At which pressure does the lattice parameter a of Sr2TiBr2N2 (I4/mmm) reach 4.053 Å, within 0.008 Å? Calculations with PBE+rVV10L in VASP answer this. Runs could be performed at 0, 5, 10, 15 and 20 GPa and at no other settings.

At 0 GPa, the first run yields 4.141 Å. Here the value was too high, and pressure usually shortens the lattice parameters. The next setting chosen on that basis was 5 GPa, giving 4.093 Å.

The last two runs, joined by a straight line, point to about 9.2 GPa. The closest available setting, 10 GPa, gives 4.048 Å. The result falls within the tolerance, which concluded the search.